Runs with GFN1-xTB in tblite 0.8.0 are used to find the pressure that brings the lattice parameter c of In2AsP (P-4m2) to 5.946 Å, within 0.006 Å. Calculations are available only at 0, 1, 2 and 4 GPa.

At 1 GPa, the first run gives 5.978 Å. The value so far is too high. Since pressure usually shortens the lattice parameters, the next setting is 4 GPa, which gives 5.894 Å.

By a straight line through the last two points the target lies at about 2.1 GPa. The run at 2 GPa, nearest to it, gives 5.948 Å. This meets the target of 5.946 Å within the tolerance after three runs.